## Search for the biaxial strain in the (100) plane at which Ba2TiTaO6 (P4/mmm) reaches a target strain normal to the plane

This section describes a search for the biaxial strain in the (100) plane that brings the strain normal to the plane of Ba2TiTaO6 (P4/mmm) to 1.3 %, with a tolerance of 0.1 %. All runs use PBE in Quantum ESPRESSO. Calculations can be performed only at -2, -1, +1 and +2 %.

Starting at +1 %, the first result is -0.6 %.

The value obtained so far is too low. Since a crystal that is stretched in a plane usually gets thinner across it, the next run is made with -2 %, which gives 1.3 %. The target is thereby met within the tolerance, so no further runs are made.